Searching lead-doped crystals that contain oxygen for a target substitution energy

Among 9 lead-doped crystals that contain oxygen, I search for a substitution energy of 8.0 eV within 0.2 eV, using PBEsol in VASP 6.6.1 for one candidate after another.

For each candidate, the change in volume per atom is available from earlier calculations:

```
candidate	crystal structure	defect	change in volume (%)
Ba2ZrTiO6	Fm-3m	Pb-doped, cell of 40 atoms	-0.4
ScGaIn2O6	R3	Pb-doped, cell of 40 atoms	3.3
AlGaO3	R3c	Pb-doped, cell of 40 atoms	5.0
InGaZnO4	R3m	Pb-doped, cell of 28 atoms	4.9
LaBiO3	R3c	Pb-doped, cell of 30 atoms	-0.3
Lu2O3	P-3m1	Pb-doped, −1.5% biaxial strain in the (0001) plane, cell of 30 atoms	1.3
NdBi2BrO4	P4/mmm	Pb-doped, cell of 32 atoms	0.1
LiNb3O8	Cmcm	Pb-doped, cell of 48 atoms	-0.9
LaCuSeO	P4/nmm	Pb-doped, cell of 32 atoms	1.3
```

For lead-doped crystals that contain oxygen, a larger change in volume per atom has mostly gone with a higher substitution energy in earlier results, and this guided my choice. Pb-doped LaCuSeO comes first, and its substitution energy is 5.6 eV. Too low, so next comes Pb-doped InGaZnO4 with a larger change in volume per atom of 4.9 %, giving 3.9 eV. Contrary to the rule of thumb, Pb-doped InGaZnO4 took the value further from the target. The change in volume per atom clearly does not decide everything, and I go on. Since the value is below the target, I choose Pb-doped AlGaO3, whose change in volume per atom is larger at 5.0 %. Its result is 8.1 eV. This crystal meets the target of 8.0 eV, which ends the search.